This search goes through 11 crystals that contain molybdenum, one at a time, until one shows a minimum direct gap of 1.19 eV within 0.02 eV. Method: LDA in VASP 6.6.1. Geometries come from an earlier relaxation with r2SCAN+D3(BJ).

The table gives the mean atomic mass of each candidate, known in advance.

| candidate | structure | mean atomic mass (u) |
|---|---|---|
| Mo2Se3S | Pmn2_1 | 76.8 |
| W2Mo2Se3S5 | Cm | 79.7 |
| Mo4SeS7 | Cm | 57.3 |
| NbReMoS6 | Cm | 63.0 |
| MoTe4Br | P-1 | 114.4 |
| W2Mo2Te5S3 | Pm | 107.8 |
| Mo4Se7S | Pm | 80.7 |
| W2Mo2Se7S | Pm | 95.4 |
| Mo2TeS3 | Cm | 69.3 |
| MoSeS | Pnma | 69.0 |
| WMoSeS3 | Cm | 75.8 |

Among crystals that contain molybdenum, a higher mean atomic mass has mostly gone with a smaller minimum direct gap in earlier results, so that guides which candidate to try.

1. First candidate: Mo4SeS7, with a minimum direct gap of 1.44 eV.
2. The value lies above the target. A higher mean atomic mass is called for, and WMoSeS3, at 75.8 u, gives 1.57 eV.
3. For WMoSeS3 the value moved away from the target, against the rule of thumb. The mean atomic mass alone does not decide, and the search continues. Since the value is too high, W2Mo2Te5S3 is tried next for its higher mean atomic mass of 107.8 u. It gives 0.89 eV.
4. A straight line through the last two results puts the target at a mean atomic mass of about 93.7 u. Of those left, W2Mo2Se7S comes nearest (95.4 u) and gives 1.19 eV.

Close enough to 1.19 eV, so this crystal is the one looked for.